Matching a target density in CoB (Pnma) by varying the pressure

For CoB (Pnma), a density of 7.64 g/cm³ is wanted, within 0.02 g/cm³. The pressure that gives it is found from r2SCAN calculations in VASP. Available settings: 0, 5, 10 and 20 GPa. No other settings can be run.

The first run is made at 20 GPa. It gives 8.08 g/cm³. The present value is too high. The side to search is set by a known relation: pressure raises the density. Accordingly 10 GPa is used. It yields 7.88 g/cm³. From a linear estimate, the target is expected near -2.0 GPa. So 0 GPa is used, as the closest setting. The result is 7.65 g/cm³. This is within the tolerance, and the search ends.